Tuning the lattice parameter a of Ti3AlN (Pm-3m) by pressure

For Ti3AlN (Pm-3m), we want the pressure at which its lattice parameter a equals 4.0971 Å within 0.0030 Å. Runs with PET-MAD-S 1.6 in UPET settle this. Only the settings 0, 1.5, 3 and 6 GPa were available for the calculations.

We start at 0 GPa, which gives 4.1184 Å.
The value so far is too high. Since pressure usually shortens the lattice parameters, the next setting should lie on the side that corrects this, so we try 3 GPa, which gives 4.0895 Å.
The runs at 0 GPa and 3 GPa lie on either side of the target, so we go to 1.5 GPa between them, which gives 4.1037 Å.
Between the neighbouring settings 1.5 GPa and 3 GPa, the result passes from one side of 4.0971 Å to the other, yet neither value is within the tolerance. We therefore keep 1.5 GPa, which gives 4.1037 Å. A straight line through the two results suggests that the target would be met at about 2.2 GPa.